Sought is the crystal among 16 crystals that contain scandium with a mean nearest-neighbour distance of 2.765 Å, within 0.040 Å. The mean nearest-neighbour distance is calculated one candidate at a time with PBEsol in VASP. The mean atomic mass, already known for each candidate, is listed below.

| candidate | mean atomic mass (u) |
|---|---|
| ScBiO3 (R-3c) | 60 |
| Sc2GaIn3Cu6O12 (P-31m) | 45 |
| ScAl2InN4 (P3m1) | 34 |
| ScAuGe (P4/nmm) | 105 |
| YSc3P4 (R-3m) | 43 |
| LaScTi2O6 (Cm) | 38 |
| YSc2Al2N5 (Immm) | 30 |
| La2YScBe4O10 (P1) | 34 |
| K3ScCl6 (Fm-3m) | 37 |
| ScF3 (ReO3 type) | 25 |
| Sc3In2N5 (I4/mmm) | 43 |
| ScNbB2 (Pmc2_1) | 40 |
| YSc2AlO6 (Cm) | 30 |
| ScBO3 (R-3c) | 21 |
| YSc3InN5 (Cmcm) | 41 |
| Sc2GaInN4 (Pmmm) | 41 |

Earlier results for crystals that contain scandium show that those with a higher mean atomic mass mostly have a larger mean nearest-neighbour distance. This is used to guide the choice of candidates.

LaScTi2O6 is calculated first, giving 2.011 Å. Since the value is too low, ScBiO3 is calculated next for its higher mean atomic mass of 60 u. The result is 2.130 Å. This is too low, so a crystal with a higher mean atomic mass is taken next: ScAuGe, with 105 u. It gives 2.745 Å. This matches 2.765 Å within the tolerance, so the search is concluded with this crystal.